# Adjusting strain along [110] under uniaxial stress to reach a chosen volume per atom in ZnCu2GeSe4 (I-42m)

Aim: find the strain along [110] under uniaxial stress at which the volume per atom of ZnCu2GeSe4 (I-42m) reaches 21.40 Å³, within 0.01 Å³. Calculations with PBEsol in the unnamed code answer this. Calculations can be done at 0, +1, +2 and +3 % and at no other setting.

Start at +1 %. The run gives 21.47 Å³.

The value is too high. We know that stretching a crystal usually gives it more volume. So we move to 0 %. The result is 21.40 Å³. This is within the tolerance. The search ends.